The target is a minimum direct gap of 0.298 eV, with a tolerance of 0.060 eV, and the candidates are 11 crystals of space group P4/nmm. Their minimum direct gap is calculated one by one with HSE06 in VASP. All structures entering these calculations had previously been relaxed with r2SCAN. For all candidates the mean atomic mass is available in advance, as shown below.

```
candidate  mean atomic mass (u)
TiPbN2                    70.77
RbMgSb                    77.18
LaCuTeO                   86.51
ScAlN2                    24.99
SnPbTeSe                 133.12
NaMgBi                    85.42
RbMnBi                   116.46
CuBiSeO                   91.87
CsMgSb                    92.99
KLaGeO4                   44.95
KMgSb                     61.72
```

For crystals of space group P4/nmm, it is known from earlier results that the mean atomic mass and the minimum direct gap mostly move in opposite directions: those with a higher mean atomic mass tend to have a smaller minimum direct gap. This served as a guide in choosing.

Starting with ScAlN2, the calculated minimum direct gap is 1.271 eV. Since the result lies above the target, the next candidate should have a higher mean atomic mass. This is KMgSb, with 61.72 u, and its calculation gives 1.882 eV. The calculation for KMgSb departs from the expected trend and moves away from the target. This indicates that other factors besides the mean atomic mass play a part. The search continues with the remaining candidates. Since the result lies above the target, the next candidate should have a higher mean atomic mass. This is RbMnBi, with 116.46 u, and its calculation gives 1.065 eV. As this is above the target, the next candidate is SnPbTeSe, whose mean atomic mass of 133.12 u is higher. Its calculation yields 0.287 eV. The result agrees with the target of 0.298 eV within the tolerance, and the search among the crystals ends here.